The lattice parameter a of Hf2SeS3 (P3m1) is to be brought to 3.60 Å, within 0.01 Å, by a suitable choice of pressure. The calculations use PBE+D3(BJ) in GPAW. Runs are possible at 0, 2, 4 and 8 GPa, and not at any setting in between.

A first run is made at 0 GPa. It gives 3.63 Å. Here the value is too high, and pressure usually shortens the lattice parameters. This points to 4 GPa as the next setting, which yields 3.57 Å.

Drawing a straight line through the two latest points puts the target at roughly 2.0 GPa. At 2 GPa, the nearest available setting, the result is 3.60 Å. This is close enough to the target to fall within the tolerance, and the search finishes with three runs.